The task is to find the pressure at which Ba2LaRuO6 (P-1) has a band gap of 2.178 eV, to within 0.006 eV, using calculations with HSE06 in the unnamed code. The calculations in this exercise can only be run at the following settings: 0, 4, 8 and 16 GPa.

At 0 GPa, where we start, the calculation gives 2.208 eV. Since the first run already sat at an end of the range and came out too high, the search can only move the other way. 4 GPa gives 2.177 eV.

This result is within the tolerance, which completes the search. For an exact value of 2.178 eV, interpolation between the runs gives a setting of about 3.87 GPa.